Selection among films with (0001) faces by work function

Which of 12 films with (0001) faces has a work function of 4.4 eV, within 0.1 eV, is determined by calculating the work function of one candidate at a time with LDA in VASP.

Values of mean nearest-neighbour distance for the candidates, as obtained in earlier calculations, are collected below.

```
candidate        crystal structure                     film  mean nearest-neighbour distance (Å)
NiPd(0001)                       –   8 Å, Pd at the surface                               2.4105
NiCu(0001)                       –   8 Å, Cu at the surface                               2.4188
FeNi(0001)                       –   8 Å, Fe at the surface                               2.4116
AlCoW(0001)                 P3_112                    4.3 Å                               2.4323
LaLu2Sc(0001)                    –   8 Å, Lu at the surface                               3.2272
Fe3Ge(0001)               P6_3/mmc                    6.1 Å                               2.4369
Ti3AgS3(0001)             P6_3/mmc                   11.2 Å                               2.3818
In2Ni2Ge(0001)                   –  10 Å, Ge at the surface                               2.5035
Ti3Pb(0001)               P6_3/mmc                    7.0 Å                               2.8165
La3Sc(0001)               P6_3/mmc                    8.5 Å                               3.3552
Ni3Sn(0001)               P6_3/mmc                    4.2 Å                               2.4450
Mg3Cd3Sn2(0001)                  –  10 Å, Cd at the surface                               3.0658
```

Among films with (0001) faces, a larger mean nearest-neighbour distance has in earlier results mostly gone with a smaller work function, and the choice is made accordingly.

For the first candidate, Ni3Sn(0001), the work function comes out as 4.9 eV.

As the result lies above the target, Ti3Pb(0001) is chosen next for its larger mean nearest-neighbour distance of 2.8165 Å. It yields 4.4 eV.

The result agrees with the target of 4.4 eV within the tolerance, and this crystal is therefore the one that was sought.